**Matching a target basal-plane lattice thermal conductivity at 300 K among crystals that contain magnesium**

Which of 12 crystals that contain magnesium has a basal-plane lattice thermal conductivity at 300 K of 8.03 W/(m K), within 0.50 W/(m K)? The basal-plane lattice thermal conductivity at 300 K is calculated with PET-MAD-S 1.6+D3(BJ) in UPET, one candidate at a time.

The mean atomic mass of each candidate is already known and is listed below.

\begin{tabular}{lr}
\hline
candidate & mean atomic mass (u) \\
\hline
MgCdSe2 (P3m1) & 73.7 \\
BaMg2P2 (P-3m1) & 49.6 \\
Mg2Cd3Te5 (R3m) & 102.4 \\
MgZnSe2 (P3m1) & 61.9 \\
MgTe (NiAs type) & 76.0 \\
BaMg2Sb2 (P-3m1) & 85.9 \\
MgZnO2 (P4/mmm) & 30.4 \\
MgCd4Te3Se2 (R3m) & 101.5 \\
Mg3Te2S (I-4m2) & 60.0 \\
MgSe (P4\_2/mnm) & 51.6 \\
MgTe (R-3m) & 76.0 \\
Mg3Te2Se (I-4m2) & 67.8 \\
\hline
\end{tabular}

The choice is guided by a trend seen earlier for crystals that contain magnesium. Those with a higher mean atomic mass mostly show a lower basal-plane lattice thermal conductivity at 300 K. The first candidate is MgZnSe2, with a basal-plane lattice thermal conductivity at 300 K of 16.34 W/(m K). Since the value lies above the target, we take MgCd4Te3Se2, whose mean atomic mass is higher at 101.5 u. Its result is 3.41 W/(m K). A linear estimate through the last two points gives a mean atomic mass of about 87.4 u. The remaining crystal closest to that is BaMg2Sb2, at 85.9 u. It comes out at 6.59 W/(m K). Too low, so a lower mean atomic mass is wanted next. MgTe (NiAs type), with 76.0 u, gives 3.59 W/(m K). For MgTe (NiAs type) the value went the wrong way. This shows that mean atomic mass is only a rough guide, and the search continues. Since the value lies below the target, we take Mg3Te2Se, whose mean atomic mass is lower at 67.8 u. Its result is 12.24 W/(m K). The linear estimate from the last two results is a mean atomic mass of about 71.8 u. The closest remaining candidate is MgCdSe2 (73.7 u). It gives 8.20 W/(m K). The result is within the tolerance. This is the crystal we were searching for.